The task is to pick out, among 11 crystals of space group R-3m, one with a density of 3.68 g/cm³, within 0.50 g/cm³. Each candidate is calculated in turn with PBE in the unnamed code. Each candidate comes with a known mean atomic mass, collected in the table below.

```
candidate	mean atomic mass (u)
MgTe4	106.94
Sc4S3	39.43
Ti3H2	29.12
Ca2B	30.32
Ag2Ir	135.99
Os2F	133.15
CaB	25.44
Na2H3	9.80
B3C2	11.29
B3As2	36.45
Al3N2	21.79
```

Past results for crystals of space group R-3m suggest that a higher mean atomic mass mostly comes with a higher density. The search leans on that tendency when picking candidates. To start with, Ag2Ir is calculated and gives 13.82 g/cm³. That is too high, so the next candidate should have a lower mean atomic mass: Sc4S3, with 39.43 u. It gives 3.43 g/cm³. That is within the tolerance, so this crystal is the one the search was looking for, found after two runs.